**Tuning the band gap of SiC (zinc blende) by thickness of a hydrogen-capped film with (110) faces**

For SiC (zinc blende), the thickness of a hydrogen-capped film with (110) faces is varied until the band gap comes within 0.050 eV of 1.654 eV, with each setting calculated in GPAW 26.7.0 at the PBEsol level. Runs are possible at the following settings only: 6.2, 10.8, 15.4 and 20 Å.

A first calculation at 6.2 Å yields 2.333 eV.

Because the first run was placed at the end of the available range and its value was too high, the search is restricted to the settings on one side. The next run uses 10.8 Å, and 1.678 eV is obtained. The search therefore ends, the target of 1.654 eV having been reached within the tolerance after two runs.